Calculations with MACE-MPA-0 in MACE 0.3.16 are used to find the share of Si replaced by Ti at which the volume per atom of SiO2 (P3_121) comes to 17.47 Å³, to within 0.30 Å³. Calculations are available only at 0, 33.3, 66.7 and 100 %.

At 100 %, the starting point, the calculation gives 19.72 Å³.

A value that is too high at the very edge of the range leaves only one direction open. Accordingly, 66.7 % is tried next, with a result of 17.30 Å³.

The value is thus close enough to the target of 17.47 Å³, and the search concludes.